Calculations with PBEsol in GPAW are used to locate the thickness of a film with (110) faces at which the minimum direct gap of ZnCdTe2 (I-42d) reaches 2.2 eV to within 0.1 eV. Runs are limited to 4.5, 6.7, 8.9 and 11.1 Å, and no intermediate settings are available.

We begin at 8.9 Å, which gives 1.6 eV.

This is too low, and a single run does not show which way to go, so a second run is made at 4.5 Å. It gives 2.2 eV.

With this, the target of 2.2 eV is met within the tolerance, and the search stops here.